The question addressed here is at which biaxial strain in the (0001) plane the density of ZnCdTe2 (P3m1) equals 5.785 g/cm³ to within 0.010 g/cm³. Calculations with bond-order in LAMMPS are used to answer it. The available runs are restricted to the settings -1, 0, +1 and +2 %.

The first run, at -1 %, gives 5.932 g/cm³. It is known that stretching a crystal usually lowers its density. With the present value too high, the appropriate next setting is 0 %, and it gives 5.854 g/cm³. From the last two runs, a linear estimate puts the target at approximately +0.9 %. The next run is therefore at +1 %, the nearest setting available, and gives 5.779 g/cm³. With this result the target of 5.785 g/cm³ is met within the tolerance, and the search ends.